The target is a maximum zone-centre phonon frequency without LO shift of 543 cm⁻¹ for SiGe (P3m1), with an accepted deviation of 1 cm⁻¹. The required pressure is found from a series of Tersoff calculations in LAMMPS. Only the settings 0, 1, 2, 3 and 4 GPa are available for runs.

The first run is made at 0 GPa and gives 515 cm⁻¹. With the first run made at a limit of the range and its value too low, settings on only one side are left for consideration. 2 GPa is selected next. The result is 530 cm⁻¹.

The last two runs are joined by a straight line, which meets the target at roughly 3.7 GPa. A run at 4 GPa, the nearest available setting, yields 543 cm⁻¹. This result is accepted as within the tolerance, and the search is concluded.